## Pressure as a control parameter for the volume per atom of LuYAl2O6 (P-3m1)

The volume per atom of LuYAl2O6 (P-3m1) was calculated with CP2K at the PBE level for several values of the pressure, until a value of 11.786 Å³ was reached within 0.050 Å³. No runs are possible at settings other than 0, 5, 10 and 20 GPa.

The search was started at 5 GPa, where 11.496 Å³ was found. The value obtained so far was too low. Since pressure lowers the volume per atom, the search moved to 0 GPa, which gave 11.809 Å³. Agreement within the tolerance was thereby reached after two runs, and the search was ended. Interpolation between the runs places a value of exactly 11.786 Å³ at about 0.37 GPa.